## Screening crystals that contain titanium for a specified formation energy

Calculations with PBE in GPAW 26.7.0 were used to find, among 11 crystals that contain titanium, one whose formation energy is -0.6947 eV/atom, within 0.0900 eV/atom. One candidate was calculated at a time.

The mean atomic mass is already known for every candidate and is listed below:

| candidate | mean atomic mass (u) |
|---|---|
| Ti4P2C (P-62m) | 37.9 |
| HfTiC (R3m) | 79.5 |
| TiW (P2_1/m) | 115.9 |
| ZrTiPb2O6 (Fm-3m) | 64.9 |
| Ti3SnC2 (P6_3/mmc) | 47.7 |
| TiNbVN3 (C2/m) | 39.0 |
| TiWMo2Si8 (I-4m2) | 54.0 |
| Mg2TiGeO6 (R3) | 26.5 |
| TiRh4W (F-43m) | 107.2 |
| HfTiMoN3 (Pm) | 60.7 |
| TiTaB2 (R-3m) | 62.6 |

Among crystals that contain titanium, earlier results indicate that the formation energy is mostly higher where the mean atomic mass is higher. This served as a guide in the search.

A value of -2.3502 eV/atom was obtained for ZrTiPb2O6, the first candidate.

To bring the result up, TiW was taken next, as its mean atomic mass of 115.9 u is higher. It gave -0.0158 eV/atom.

The last two results, joined by a straight line, reach the target at a mean atomic mass of about 101.1 u. The candidate nearest to this, TiRh4W (107.2 u), gave -0.0016 eV/atom.

The rule of thumb did not hold for TiRh4W: its result lies further from the target. So more than the mean atomic mass counts, and further candidates were calculated. To bring the result down, HfTiC was taken next, as its mean atomic mass of 79.5 u is lower. It gave -0.6660 eV/atom.

This lies within the tolerance, and the search was stopped after four runs, with this crystal as the result.